The question is simple: for which pressure does the lattice parameter b of Ta2NbVO10 (Amm2) come to 6.660 Å, within a margin of 0.020 Å? Calculations with PBE in SIESTA 5.4.2 supply the answer. The calculations can only be run at a fixed set of settings, however: 0, 5, 10, 15 and 20 GPa.

We begin at 0 GPa, which yields 7.068 Å.

Because pressure usually shortens the lattice parameters, a value that is too high points towards 5 GPa. Running that setting yields 6.939 Å.

The linear estimate from the two latest runs is about 15.8 GPa. Running at 15 GPa, the nearest possible setting, gives 6.741 Å.

A linear estimate from the last two runs points to roughly 19.1 GPa, so the next run is at 20 GPa, the nearest available, giving 6.656 Å.

That is within the tolerance, so the search stops here.